### Which pressure brings AlAgO2 (P6_3/mmc) to the target lattice thermal conductivity at 300 K?

This part looks for the pressure that gives AlAgO2 (P6_3/mmc) a lattice thermal conductivity at 300 K of 50.6 W/(m K), within 0.8 W/(m K). All runs use PET-OMat-S in UPET 0.3.1. The workflow supports runs at 0, 2, 4 and 8 GPa and at no other settings.

At 0 GPa, the first run gives 34.4 W/(m K). A first run at the outermost setting gave a value that was too low. The only way to go from there is toward the other end, so we tried 2 GPa next and got 38.3 W/(m K).

A linear estimate based on the last two runs gives about 8.3 GPa. The closest available choice is 8 GPa, which yields 50.8 W/(m K). With that, the result is within the tolerance and the search is done.